We screen 10 crystals that contain phosphorus for a Young's modulus of 95.72 GPa, allowing 5.00 GPa, with sequential PET-OMat-S calculations in UPET.

Earlier calculations provide the volume per atom of each candidate, listed in the following table.

```
candidate           volume per atom (Å³)
K2PbP3 (R-3m)                       24.5
Al6As5P (P31m)                      23.1
CaCdPCl (Pmm2)                      24.3
AlGa3SbAsP2 (Aem2)                  23.6
GaIn2SbAsP (Pc)                     28.7
Al6Sb5P (Pm)                        28.5
Al2Ga2P3N (Fmm2)                    17.9
OsAsP (P2_12_12)                    16.2
TaP (rock salt)                     16.2
AlGa2PN2 (P3m1)                     14.3
```

The choice of candidates follows a trend seen in earlier results for crystals that contain phosphorus. In these, a larger volume per atom usually comes with a lower Young's modulus.

Our first calculation, for K2PbP3, gives 51.48 GPa. The value falls short of the target. We therefore choose Al6As5P, whose volume per atom is smaller at 23.1 Å³, and obtain 102.75 GPa. From a straight line through the two most recent results, the target corresponds to a volume per atom of about 23.3 Å³. The closest remaining crystal is AlGa3SbAsP2 (23.6 Å³), with a result of 97.41 GPa. This crystal fulfils the criterion, which concludes the search.